Dependence of the density of Al2Ga2SbAsP2 (Cm) on the biaxial strain in the (100) plane and choice of a working point

Target: a density of 4.20 g/cm³ for Al2Ga2SbAsP2 (Cm), within 0.01 g/cm³, reached by adjusting the biaxial strain in the (100) plane. Method: PBEsol, in VASP. Within this protocol, a run can be made at each of -1.5, -1, -0.5 and 0 %, and at no setting outside this list.

Run 1 is made at 0 %. It gives 4.10 g/cm³.

The value so far is too low. Since stretching a crystal usually lowers its density, the next run moves to −0.5 %, which gives 4.13 g/cm³.

Assuming a straight-line dependence through the last two runs, the target would be met at about −1.67 %. At −1.5 %, the nearest available setting, the result is 4.19 g/cm³.

This value satisfies the tolerance, so the protocol stops at this point.